**Screening crystals of the WC type for a given maximum zone-centre phonon frequency without LO shift**

Question: which of 10 crystals of the WC type reaches a maximum zone-centre phonon frequency without LO shift of 245.2 cm⁻¹, within 10.0 cm⁻¹? I compute candidates one by one using PBE in CP2K 2026.2.

The table below lists the volume per atom of every candidate, taken from earlier calculations.

<table>
<tr><th>candidate</th><th>volume per atom (Å³)</th></tr>
<tr><td>IrRu</td><td>14.1</td></tr>
<tr><td>AlRu</td><td>14.2</td></tr>
<tr><td>CrN</td><td>8.1</td></tr>
<tr><td>YSc</td><td>28.7</td></tr>
<tr><td>AlPt</td><td>15.3</td></tr>
<tr><td>TaAs</td><td>17.6</td></tr>
<tr><td>WN</td><td>10.2</td></tr>
<tr><td>ZrGa</td><td>20.2</td></tr>
<tr><td>ZrAl</td><td>20.2</td></tr>
<tr><td>WC</td><td>10.4</td></tr>
</table>

Among crystals of the WC type, a larger volume per atom has mostly gone with a lower maximum zone-centre phonon frequency without LO shift in earlier results. This guides which candidate I try next. The first candidate is WC, and its maximum zone-centre phonon frequency without LO shift comes out as 609.6 cm⁻¹. Too high. I pick YSc, with a larger volume per atom of 28.7 Å³, and get 186.8 cm⁻¹. Below the target, so the next candidate should have a smaller volume per atom. ZrGa, at 20.2 Å³, gives 229.0 cm⁻¹. The linear estimate from the last two runs is a volume per atom near 16.9 Å³. The closest remaining candidate is TaAs, at 17.6 Å³. It gives 243.4 cm⁻¹. That puts it within the tolerance of the target, so this is the crystal sought, found after four runs.